Aim of these runs: find the biaxial strain in the (11-20) plane at which the in-plane stress of CoNiO2 (R-3m) comes to -9.25 GPa within 0.90 GPa. Method: rigid-ion Morse, program: LAMMPS 22 Jul 2025. Runs are possible at -2.4, -1.2, +1.2 and +2.4 % only, so I have to work with those points.

Run 1, at +2.4 %, gives 7.85 GPa. The value so far is too high. Since more stretching needs more tensile stress, I moved to -1.2 %, which gives -4.43 GPa. Drawing a straight line through the last two results, I expect the target near -2.6 %. I run the closest setting, -2.4 %, and get -9.22 GPa. The result matches the target of -9.25 GPa closely enough, so I end the search.